## Searching crystals that contain indium for a wanted band gap

This entry searches 14 crystals that contain indium for one with a band gap of 0.42 eV, allowing 0.09 eV. I calculate candidates in turn with LDA, using Quantum ESPRESSO 7.5.

Earlier calculations already give the formation energy for every candidate. These values are collected in the following table.

| candidate | structure | formation energy (eV/atom) |
|---|---|---|
| LaInO3 | P3m1 | −2.690 |
| Al3In2CuO8 | Cm | −2.460 |
| In5SbAs2P2 | R3m | −0.151 |
| La2GaInO6 | R-3 | −2.929 |
| InAs | wurtzite | −0.195 |
| In3Ir | P4_2/mnm | −0.197 |
| GaInCd3GeO8 | Cm | −1.603 |
| In4AsP3 | Amm2 | −0.207 |
| Al4GaInN6 | P3m1 | −1.255 |
| Sc2AlIn3N6 | C2/m | −0.993 |
| ScAlInN3 | P3m1 | −1.215 |
| In2CuAgPt4 | P4/mmm | −0.354 |
| In4AsP3 | R3m | −0.206 |
| GaIn2Sb3 | P3m1 | −0.080 |

For crystals that contain indium, earlier results suggest that a higher formation energy mostly goes with a smaller band gap, and the choice of candidates follows this. The first candidate is LaInO3, and its band gap comes out as 1.63 eV. Above target. The next choice is GaInCd3GeO8, with a higher formation energy of −1.603 eV/atom, giving 0.45 eV. With this, the crystal that meets the target of 0.42 eV is found, and the search ends.